# Locating the biaxial strain in the (0001) plane at which TiAlMoC (P-3m1) attains a prescribed volume per atom

This section follows a search for the biaxial strain in the (0001) plane that gives TiAlMoC (P-3m1) a volume per atom of 13.635 Å³, within 0.030 Å³, the volume per atom being calculated with PBEsol in GPAW 26.7.0. It should be kept in mind that the available settings are restricted to 0, +1, +2 and +3 %, and no calculation can be performed between or beyond them.

The first run, at +3 %, gives 13.834 Å³.

It is known that stretching a crystal usually gives it more volume. With the current value too high, this fixes the side on which the search must continue, and the run with +2 % returned 13.655 Å³.

This meets the target 13.635 Å³ within the tolerance, which concludes the search after two runs.